This search finds the biaxial strain in the (100) plane that gives YScInN3 (I4mm) a volume per atom of 12.725 Å³, within 0.040 Å³. Each run is a PET-OMAD-S calculation in UPET. Only the settings -2, -1, 0, +1 and +2 % can be computed.

The first run, at +2 %, gives 13.114 Å³. It is known that stretching a crystal usually gives it more volume. The value so far is too high, so the search continues with 0 %, which yields 12.737 Å³. This meets the target: at 0 %, the value is 12.737 Å³, after two runs.